## Workflow record: density of Co2AuSn (P4/mmm) controlled by biaxial strain in the (100) plane

Runs with LDA in VASP were made to find the biaxial strain in the (100) plane at which Co2AuSn (P4/mmm) had a density of 13.01 g/cm³, within 0.03 g/cm³. The workflow allowed runs at -2, -1, 0, +1 and +2 % and at no other settings.

Starting at -1 %, the calculated value was 13.31 g/cm³.

The run left the value too high. As stretching a crystal usually lowers its density, the setting was moved to +1 %, and the result was 13.03 g/cm³. The tolerance was met at this point, and the search ended.